At what pressure does TiNb4CN4 (R3m) reach a mean nearest-neighbour distance of 2.168 Å, to within 0.001 Å? Calculations with r2SCAN in the unnamed plane-wave code can settle this. The settings available are 0, 2.5, 5 and 7.5 GPa. No other values can be run.

The first run, at 0 GPa, gives 2.174 Å. At this point the result is too high. The physics helps here: pressure usually brings the atoms closer together. So 2.5 GPa is the sensible next step, and it returns 2.168 Å. The result is within the tolerance around the target, which ends the search after two runs.